### Films with (010) faces: identification of a crystal with a specified ionisation energy

Task: among 11 films with (010) faces, find one with an ionisation energy of 6.9 eV ± 0.1 eV. Candidates are calculated one by one with LDA in SIESTA. The calculations used structures previously relaxed with PBEsol.

The table below lists the band gap for each candidate, as obtained in earlier calculations.

\begin{tabular}{lrrr}
\hline
candidate & crystal structure & film & band gap (eV) \\
\hline
Cu2SnS3(010) & Cc & 17.1 Å & 0.15 \\
NbVO5(010) & Cm & 9.3 Å & 1.58 \\
AlBN2(010) & Cm & 4.1 Å & 1.17 \\
ZrO2(010) & Pca2\_1 & 10.1 Å & 3.23 \\
Cd3HgTe4(010) & Cm & 6.9 Å & 1.79 \\
NbAlO4(010) & Pnc2 & 6.9 Å & 2.72 \\
HfZn2SnO6(010) & P2\_1/c & 8.0 Å & 2.01 \\
Ca2Si2As3Br3(010) & Cm & 8.2 Å & 1.12 \\
Al2GaIn2As5(010) & Cm & 6.2 Å & 0.31 \\
NaLiSb2Se4(010) & Cm & 14.3 Å & 0.35 \\
Na2SO4(010) & Fddd & 4.9 Å & 4.61 \\
\hline
\end{tabular}

The selection was guided by earlier results for films with (010) faces, according to which those with a larger band gap mostly have a higher ionisation energy.

The first candidate is ZrO2(010). Its ionisation energy comes out as 7.2 eV.

Above target, hence a candidate with a smaller band gap: NbAlO4(010) (band gap 2.72 eV) gives 7.7 eV.

Contrary to expectation, NbAlO4(010) lies further from the target. So the band gap alone does not decide the outcome, and the search goes on. To bring the value down, NbVO5(010) is calculated (band gap 1.58 eV, smaller): 6.9 eV.

With this result the search ends, since this crystal is the one being looked for.